### Electron affinity among films that contain carbon

The question here is which of 14 films that contain carbon reaches an electron affinity of 1.02 eV, give or take 0.10 eV. We calculated the electron affinity one candidate at a time, using PBEsol in GPAW. Before these calculations, the crystal structures had been relaxed with PBE. For each candidate, the band gap is known from previous calculations:

| candidate | crystal structure | film | band gap (eV) |
|---|---|---|---|
| SiC(110) | zinc blende | 20.1 Å, H-capped | 1.458 |
| Al4SiC2(11-20) | – | 7 Å, Si at the surface | 0.285 |
| HfTiC2(10-10) | R-3m | 3.7 Å | 0.401 |
| NaLiC2(100) | Imm2 | 8.1 Å | 3.564 |
| Si4GeC(010) | Cm | 3.6 Å | 0.829 |
| SnGeSiC(11-20) | R3m | 7.5 Å | 0.168 |
| Ge3C(11-20) | R3m | 3.7 Å | 0.487 |
| AlAuC2N4(010) | C2/m | 7.9 Å | 2.246 |
| Na4ZrCO6(100) | C2 | 14.0 Å | 2.958 |
| SiSnC2(11-20) | P6_3mc | 8.4 Å | 0.358 |
| TiSiC2(11-20) | P6_3mc | 8.1 Å | 0.570 |
| HfC(110) | zinc blende | 3.6 Å | 0.639 |
| In2CO(11-20) | P3m1 | 3.7 Å | 0.368 |
| VTlC2(11-20) | R3m | 7.0 Å | 0.208 |

Among films that contain carbon, earlier results show that a smaller electron affinity is mostly found where the band gap is larger. This guided our choice. First we calculated In2CO(11-20): 4.78 eV. The value is above the target, so we picked Na4ZrCO6(100), which has a larger band gap (2.958 eV). Its result is 1.45 eV. Following a straight line through the last two points, the target should be at a band gap of roughly 3.292 eV. NaLiC2(100) (3.564 eV) is the closest remaining candidate, and it gives 1.07 eV. This matches 1.02 eV within the tolerance, so the search is over.